Using LAK in VASP, we go through 12 point defects in crystals that contain germanium one at a time, looking for a maximum gap near the Fermi level of 0.35 eV within 0.06 eV.

Here is the distance to the site's neighbours for each candidate, taken from earlier calculations.

\begin{tabular}{lrrr}
\hline
candidate & crystal structure & defect & mean distance to neighbours (Å) \\
\hline
GeSn3O8 & P2 & Sb-doped, cell of 24 atoms & 2.027 \\
Si7Ge & P-43m & P-doped, cell of 32 atoms & 2.350 \\
Si2GeSn & R3m & As-doped, cell of 28 atoms & 2.468 \\
Si6Ge5C & Cm & 20\% P & 2.313 \\
Ge3N4 & P6\_3/m & 16.7\% Ag & 2.103 \\
GeS2 & – & 25\% In, sheet & 2.465 \\
SiGe3O8 & Cmmm & Bi-doped, cell of 24 atoms & 2.147 \\
Si3Ge4Sn3 & Cm & Al-doped, cell of 30 atoms & 2.619 \\
SiGe & Imm2 & Sn-doped, cell of 32 atoms & 2.569 \\
Si6Ge5Sn & P3m1 & 5.56\% Ga & 2.482 \\
SiGeSnN4 & Pm & Ga-doped, cell of 28 atoms & 1.911 \\
Sc2Ge2S5 & – & 20\% As, sheet & 2.677 \\
\hline
\end{tabular}

For point defects in crystals that contain germanium, earlier results suggest a simple rule: a larger distance to the site's neighbours mostly means a smaller maximum gap near the Fermi level. We follow it here.

We begin with Ge3N4 with 16.7% Ag, which gives 0.77 eV. That is too high, so next we take a crystal with a larger distance to the site's neighbours: P-doped Si7Ge, whose distance to the site's neighbours is 2.350 Å. It gives 0.90 eV. Contrary to the tendency, the result for P-doped Si7Ge moves away from the target. Other factors besides the distance to the site's neighbours matter, and we go on. Since the result is above the target, we pick Sn-doped SiGe, with a larger distance to the site's neighbours of 2.569 Å. Result: 0.89 eV. The value is too high. Going to a larger distance to the site's neighbours, the next candidate is Sc2Ge2S5 with 20% As at 2.677 Å, giving 0.25 eV. Going by a straight line through the last two points, a distance to the site's neighbours of about 2.660 Å should hit the target. The nearest candidate left is Al-doped Si3Ge4Sn3 (2.619 Å), giving 0.33 eV. This crystal meets the target, and we stop after five runs.